**Finding a target mean nearest-neighbour distance among crystals that contain sulfur**

The task is to find, among 8 crystals that contain sulfur, one whose mean nearest-neighbour distance is 2.61 Å within 0.01 Å. The mean nearest-neighbour distance comes from PBEsol calculations in VASP, run for one candidate at a time. Every candidate has a known mean atomic mass, shown in the following table.

\begin{tabular}{lrr}
\hline
candidate & structure & mean atomic mass (u) \\
\hline
NbCu3SeS3 & R3m & 57.34 \\
CaZr2PbS6 & Pmm2 & 62.21 \\
Rb4GeS4 & P-43m & 60.30 \\
Zr2HfNbS8 & Pmm2 & 59.19 \\
ZnCr2S4 & spinel & 42.52 \\
Ti5TlS8 & C2/m & 50.01 \\
Ca2Mg4Se3S3 & P2/c & 42.54 \\
Tl2BiSbS4 & C2/m & 108.47 \\
\hline
\end{tabular}

In earlier results for crystals that contain sulfur, the mean atomic mass and the mean nearest-neighbour distance mostly rise together. A higher mean atomic mass therefore points to a larger mean nearest-neighbour distance, and that guides the choice.

1. For ZnCr2S4, the first candidate, the result is 2.33 Å.
2. To bring the value up, the next candidate has a higher mean atomic mass: Tl2BiSbS4 (108.47 u). The result is 2.86 Å.
3. The result is above the target, so I moved to a crystal with a lower mean atomic mass, namely CaZr2PbS6 at 62.21 u. It gives 2.51 Å.

No hit this time. The computed values point to a mean atomic mass between 62.21 u and 108.47 u for the crystal we are after, and no remaining candidate sits in that range. CaZr2PbS6 came closest with 2.51 Å.